This search looks for the thickness of a film with (11-20) faces at which the ionisation energy of GaP (wurtzite) hits 5.67 eV to within 0.02 eV, using PBE as implemented in VASP. Calculations can be done at 3.9, 5.8, 7.8 and 9.7 Å, and at no other setting.

At 3.9 Å the result is 5.78 eV. The first run sat at one end of the available range and came out too high, so only settings on one side remain. The next run uses 7.8 Å and gives 5.55 eV. Since the results at 3.9 Å and 7.8 Å bracket the target, we pick 5.8 Å, which lies between them, and get 5.67 eV. That is close enough to 5.67 eV to count, so the search ends after three runs.